**Picking a crystal by its surface energy from films with (0001) faces**

Among 11 films with (0001) faces, which reaches a surface energy of 0.40 J/m² to within 0.07 J/m²? UPET 0.3.1 calculations with PET-OMat-S, one candidate at a time, will tell. The candidates and their mean nearest-neighbour distances, as obtained in earlier calculations:

<table>
<tr><th>candidate</th><th>crystal structure</th><th>film</th><th>mean nearest-neighbour distance (Å)</th></tr>
<tr><td>Li2MgPb(0001)</td><td>P6_3/mmc</td><td>17.3 Å</td><td>2.88</td></tr>
<tr><td>In3Cd(0001)</td><td>P6_3/mmc</td><td>8.1 Å</td><td>3.30</td></tr>
<tr><td>CuS(0001)</td><td>P6_3/mmc</td><td>13.7 Å</td><td>2.21</td></tr>
<tr><td>MnNiO3(0001)</td><td>R-3</td><td>9.1 Å</td><td>1.92</td></tr>
<tr><td>Te(0001)</td><td>P3_121</td><td>13.9 Å</td><td>2.85</td></tr>
<tr><td>V3S4(0001)</td><td>P6_3/m</td><td>6.4 Å</td><td>2.26</td></tr>
<tr><td>Ga(0001)</td><td>R-3m</td><td>12.3 Å</td><td>2.69</td></tr>
<tr><td>CrW4(0001)</td><td>R-3m</td><td>4.5 Å</td><td>2.49</td></tr>
<tr><td>Fe3Ge(0001)</td><td>P6_3/mmc</td><td>6.2 Å</td><td>2.52</td></tr>
<tr><td>TaSi2(0001)</td><td>P6_422</td><td>6.6 Å</td><td>2.57</td></tr>
<tr><td>Pt2Sn3(0001)</td><td>P6_3/mmc</td><td>19.5 Å</td><td>2.75</td></tr>
</table>

Among films with (0001) faces, a larger mean nearest-neighbour distance has mostly gone with a lower surface energy in earlier results, and the search uses this.

Pt2Sn3(0001) comes first and gives 0.68 J/m². Above the target. Next is Te(0001), whose mean nearest-neighbour distance is larger at 2.85 Å, with a result of 0.40 J/m². The crystal fits the target 0.40 J/m². The search is finished.